**Ga2InN3 (Cm): adjusting biaxial strain in the (100) plane to reach a given effective hole mass**

This entry determines, by PBE calculations in VASP, the biaxial strain in the (100) plane at which Ga2InN3 (Cm) attains an effective hole mass of 0.20 mₑ within 0.01 mₑ. I can only run calculations at the following settings: -2, -1, 0, +1 and +2 %.

A first calculation at 0 % yields 0.24 mₑ. The value is above the target. A single run does not tell me the direction, so I try +2 % next and get 0.17 mₑ. A linear estimate from the last two runs puts the target near +1.1 %. I run at +1 %, the closest available setting, and get 0.20 mₑ. With this value inside the tolerance, the search is complete after three runs.